Goal: which of 11 films with (111) faces has a surface energy of 1.6 J/m², within 0.1 J/m²? Surface energy calculated one candidate at a time, with PBEsol in GPAW.

Known from earlier runs: the mean nearest-neighbour distance of each candidate. See the table.

| candidate | crystal structure | film | mean nearest-neighbour distance (Å) |
|---|---|---|---|
| YIn3(111) | Cu3Au type | 7.9 Å | 3.15 |
| NiSi2(111) | fluorite | 6.2 Å | 2.31 |
| Rb2SnBr6(111) | Fm-3m | 12.3 Å | 2.84 |
| MnNi3(111) | Cu3Au type | 6.1 Å | 2.46 |
| SrCl2(111) | fluorite | 4.0 Å | 3.02 |
| Li2S(111) | antifluorite | 6.6 Å | 2.43 |
| NbCo3(111) | Cu3Au type | 8.3 Å | 2.47 |
| Cs2HfCl6(111) | Fm-3m | 17.8 Å | 2.70 |
| LiCd(111) | Fd-3m | 15.3 Å | 2.82 |
| LuGa3(111) | Cu3Au type | 4.8 Å | 2.68 |
| AlNi3(111) | Cu3Au type | 8.1 Å | 2.45 |

For films with (111) faces, a larger mean nearest-neighbour distance mostly goes with a lower surface energy. That is from earlier results. We use it to pick the next candidate. Run 1 is NbCo3(111). Its surface energy comes out at 3.0 J/m². Over target, so larger mean nearest-neighbour distance next. Candidate Rb2SnBr6(111), mean nearest-neighbour distance 2.84 Å. Result: 0.1 J/m². From the last two results, a straight line points to a mean nearest-neighbour distance of about 2.65 Å. Ran LuGa3(111) (2.68 Å): 1.2 J/m². Search stopped. The results so far and the search rule say the wanted crystal should have a mean nearest-neighbour distance between 2.47 Å and 2.68 Å. No untried candidate falls in that range. Closest result: LuGa3(111), with 1.2 J/m².